We want the strain along [100] under uniaxial stress at which the mean nearest-neighbour distance of W3Mo5 (Cmm2) reaches 2.752 Å, within 0.001 Å, and we find it with PET-OMat-S calculations in UPET 0.3.1. Here the calculations cover 0, +1.2, +2.4 and +3.6 % and no other settings.

We start at 0 % and get 2.740 Å. Right now we are too low. Here the physics helps: stretching a crystal usually moves its atoms apart. That points us to +1.2 %, which gives 2.746 Å. We take a linear estimate through the last two runs: about +2.4 %. The nearest available setting, +2.4 %, gives 2.752 Å. That falls inside the tolerance around the target, and we are done after three runs.